Task: determine the biaxial strain in the (0001) plane for which the mean nearest-neighbour distance of Si4GeSn3 (P3m1) equals 2.5210 Å to within 0.0020 Å, using r2SCAN+D3(BJ) calculations in VASP. The runs are restricted to -1.6, -0.8, 0, +0.8 and +1.6 %, and no other settings are available.

Run 1 at -1.6 %: 2.4811 Å. So far the result is too low, and stretching a crystal usually moves its atoms apart. This points to 0 %, where we obtain 2.5008 Å. A straight line through the last two runs reaches the target at about +1.64 %. The nearest available setting is +1.6 %, which gives 2.5218 Å. That lies within the tolerance, and the search is complete after three runs.